**The strain along [001] under uniaxial stress at which NbW2Si6 (Fmmm) reaches the wanted volume per atom**

You wanted to know what strain along [001] under uniaxial stress brings the volume per atom of NbW2Si6 (Fmmm) to 14.026 Å³, give or take 0.010 Å³. I ran CHGNet 0.3.0 calculations in the chgnet package to find out. The calculations can only be run at -2, -1, 0, +1 and +2 %.

The first run, at +2 %, gave 14.214 Å³.

Because stretching a crystal usually gives it more volume, a value that is too high tells you which side of the range to search. I therefore went to 0 % and got 14.076 Å³.

Fitting a straight line to the last two runs points to about −0.7 %. The run at −1 %, as close to that as the settings allow, gave 14.032 Å³.

So −1 % does the job, giving 14.032 Å³ against the target of 14.026 Å³, and it took three runs.